The target is a minimum direct gap of 6.086 eV for Si3SnO8 (C2/m), with a tolerance of 0.020 eV. We vary the biaxial strain in the (100) plane and calculate each setting with GLLB-SC in GPAW. Structural relaxation was done beforehand with r2SCAN. Only the settings -0.5, 0, +0.5 and +1 % can be computed, and the search is restricted to these values.

At -0.5 %, the first calculation gives 6.204 eV. Because the first run already sat at the end of the range and came out too high, every remaining setting lies on one side of it. We therefore continued with 0 % and obtained 6.093 eV. With this result inside the tolerance, the search is complete. It took two runs in total.